A band gap of 2.476 eV, within 0.100 eV, is to be found among 10 crystals of space group P-3m1 that contain oxygen. Calculations with LDA in GPAW are carried out for one candidate at a time.

From earlier calculations, the formation energy is known for each of the candidates. The table below gives these values.

```
candidate,formation energy (eV/atom)
Mg2ZnO3,-2.57
Au2SnPbO4,-0.83
SrAu2SnO4,-1.24
Ga2Ge2O5,-1.46
Al2Ge2O5,-2.06
Re2WO9,-2.24
Sr3HfTi2O9,-3.58
In2Ge2O5,-1.32
Mg4ZnCdO6,-2.48
LaYAl2O6,-3.49
```

For crystals of space group P-3m1 that contain oxygen, a higher formation energy has mostly been found to go with a smaller band gap in earlier results, and the choice of the next candidate is guided accordingly.

The search begins with Mg2ZnO3, and its band gap is found to be 3.344 eV.

To lower the result, a crystal with a higher formation energy is required, and Al2Ge2O5, with -2.06 eV/atom, is selected. It gives 0.000 eV.

If the last two results are joined by a straight line, the target corresponds to a formation energy of about -2.44 eV/atom. Among the remaining crystals, Mg4ZnCdO6, at -2.48 eV/atom, lies nearest. It yields 2.407 eV.

Since this value lies within the tolerance, the crystal is identified as the one that was sought, three runs having been made in all.